## Tuning the mean nearest-neighbour distance of Al2PN (P3m1) by biaxial strain in the (0001) plane

We want the biaxial strain in the (0001) plane that brings the mean nearest-neighbour distance of Al2PN (P3m1) to 2.030 Å, give or take 0.001 Å. Calculations with PET-OMat-S, run in UPET, are used to find it. Worth bearing in mind that runs are limited to -4.5, -3, -1.5 and 0 %.

At 0 % the calculation returns 2.037 Å. Because stretching a crystal usually moves its atoms apart, and the current value is too high, -1.5 % is the setting to try next. It gives 2.030 Å. Inside the tolerance, so no further runs are needed. Two runs in all.